This page tracks a search: what biaxial strain in the (111) plane brings the in-plane stress of Si3N4 (I-43d) to 7.436 GPa, to within 2.000 GPa? The calculations use MACE-MPA-0 in MACE. The workflow accepts only -3, -1.5, +1.5 and +3 % as settings, so the answer has to come from this list.

The first run, at +3 %, gives 16.431 GPa.

With the value too high, we turn to -1.5 %, because more stretching needs more tensile stress. This run gives -9.560 GPa.

A straight line through the last two points meets the target at roughly +1.4 %. At +1.5 %, the nearest setting, we get 8.706 GPa.

We reach the target with +1.5 %, which gives 8.706 GPa.

The table below lists every run described above, in the order we made them.

| strain (%) | in-plane stress (GPa) |
|---|---|
| 3 | 16.431 |
| -1.5 | -9.560 |
| 1.5 | 8.706 |